At which pressure does the band gap of ZnSe (wurtzite) reach 1.42 eV, within 0.01 eV? We answer this with PBEsol calculations in GPAW. We can run calculations only at 0, 1, 2, 3 and 4 GPa.

A first run at 1 GPa returns 1.36 eV.

To find the direction after a result below the target, we run at 2 GPa and obtain 1.41 eV.

This value falls within the tolerance, and the search concludes.